## Target uniaxial stress for Hf2NbN3 (I4/mmm): search over strain along [001] under uniaxial stress

For Hf2NbN3 (I4/mmm), we look for the strain along [001] under uniaxial stress at which the uniaxial stress equals -7.46 GPa to within 1.00 GPa. Each run uses r2SCAN in VASP 6.6.1. We can run the calculation at -2.4, -1.2, +1.2 and +2.4 %, but not at any other setting.

A first run at +2.4 % yields 11.26 GPa.

So far the result is too high. It is known that more stretching needs more tensile stress. This points to -1.2 % as the next setting, which yields -6.97 GPa.

That meets the target of -7.46 GPa within the tolerance. The search ends after two runs.